**Finding the strain along [0001] under uniaxial stress that gives Ga3InO6 (R3) the volume per atom I want**

The aim is to locate the strain along [0001] under uniaxial stress for which the volume per atom of Ga3InO6 (R3) comes to 10.190 Å³ within 0.006 Å³, using PET-MAD-S 1.6+D3(BJ) in UPET 0.3.1. The choice is restricted to -2.25, -1.5, -0.75 and 0 %, since those are the only settings at which runs can be made.

A first calculation at 0 % comes out at 10.272 Å³.

Because stretching a crystal usually gives it more volume, a result that is too high points toward -1.5 %. Running that setting gives 10.187 Å³.

That falls within the tolerance, so no further runs are needed.